Which biaxial strain in its plane puts the mean nearest-neighbour distance of HfSnSe2S2 (single layer) where I want it

I am searching for the biaxial strain in its plane that brings the mean nearest-neighbour distance of HfSnSe2S2 (single layer) to 2.6249 Å, within 0.0020 Å. Each run is a PBEsol calculation in CP2K 2026.2. The settings open to me are 0, +1.5, +3 and +6 %, and nothing else.

At 0 % the result is 2.6011 Å. Result is too low. From physics, stretching a crystal usually moves its atoms apart. Next I ran +1.5 %, and it gave 2.6129 Å.

By a straight line through the last two results, the target lies at about +3.0 %. I ran the nearest setting, +3 %, and got 2.6246 Å. Close enough to 2.6249 Å. Search done.